Finding a wanted mean nearest-neighbour distance among crystals of space group Cm

I have 12 crystals of space group Cm to choose from and want one with a mean nearest-neighbour distance of 2.5639 Å, within 0.0300 Å. The mean nearest-neighbour distance is calculated with PBE in VASP, candidate by candidate. As a guide, here is the known mean atomic mass of each candidate.

| candidate | mean atomic mass (u) |
|---|---|
| Nb3W3C2N4 | 76 |
| Ta2Nb4AsP5 | 80 |
| AlGa3As2P2 | 56 |
| AlB3AsPN2 | 24 |
| GeSnO3 | 48 |
| MgZn5S6 | 45 |
| Ga6Sb5As | 92 |
| Hg6TeSe3S2 | 136 |
| Rb6AlGaO6 | 50 |
| WMo7N8 | 60 |
| Al4In3As6P | 67 |
| Al5Ga3As8 | 59 |

Earlier results on crystals of space group Cm link a higher mean atomic mass to a larger mean nearest-neighbour distance in most cases, and I rely on that when picking candidates.

1. I begin the search with Al5Ga3As8 and obtain a mean nearest-neighbour distance of 2.4825 Å.
2. Too low, so the next candidate should have a higher mean atomic mass. I pick Al4In3As6P, with 67 u, which gives 2.4944 Å.
3. That is too low, so I turn to a crystal with a higher mean atomic mass: Nb3W3C2N4, whose mean atomic mass is 76 u. It gives 2.1758 Å.
4. With Nb3W3C2N4 the value moved the wrong way, which shows that the mean atomic mass is not the only thing that matters. The search goes on. To bring the value up, I go to a crystal with a higher mean atomic mass: Hg6TeSe3S2 (136 u). It gives 2.5715 Å.

That matches the target of 2.5639 Å, and I stop after four runs.